Using GPAW 26.7.0 with PBEsol, candidates from 11 crystals of space group R-3c are calculated one by one until one has an elastic constant C33 of 175.5 GPa within 10.0 GPa.

Known values of the formation energy, from earlier calculations, for each candidate:

| candidate | formation energy (eV/atom) |
|---|---|
| ZnSiO3 | −1.9248 |
| GaF3 | −2.6050 |
| InF3 | −2.4962 |
| LuBSe3 | −0.8038 |
| CdCS3 | 0.0123 |
| AlBO3 | −2.7724 |
| LuBO3 | −3.1087 |
| NbAl5 | −0.2430 |
| CdGeO3 | −1.4453 |
| CdSe3C | 0.2687 |
| ZrHgS3 | −0.9364 |

The choice is guided by earlier results for crystals of space group R-3c: where the formation energy is higher, the elastic constant C33 is mostly lower.

Starting with ZnSiO3 gives 147.8 GPa. Too low. Turning to a lower formation energy, the next candidate is GaF3 (−2.6050 eV/atom), which gives 128.6 GPa. Against expectation, GaF3 lands further from the target. Clearly formation energy alone does not decide, and the search continues. With the value too low, LuBO3 is tried next for its lower formation energy of −3.1087 eV/atom. Result: 173.4 GPa. This is the crystal that was looked for. It meets 175.5 GPa, and the search needed three runs.